At which biaxial strain in the (001) plane does the minimum optical phonon frequency of AlB2N3 (P-4m2) come to 192.0 cm⁻¹, within 0.4 cm⁻¹? We answer this with PBEsol calculations in VASP. The available settings are limited to 0, +0.5, +1 and +1.5 %.

Run 1 at 0 % gives 189.2 cm⁻¹. Result of the first run: too low, at the end of the range of settings. The search therefore continues on the one remaining side, with +1 %, which gives 195.1 cm⁻¹. A straight line through the last two runs reaches the target at about +0.47 %. The nearest available setting, +0.5 %, gives 192.2 cm⁻¹. The target, 192.0 cm⁻¹, is met within tolerance. Search complete.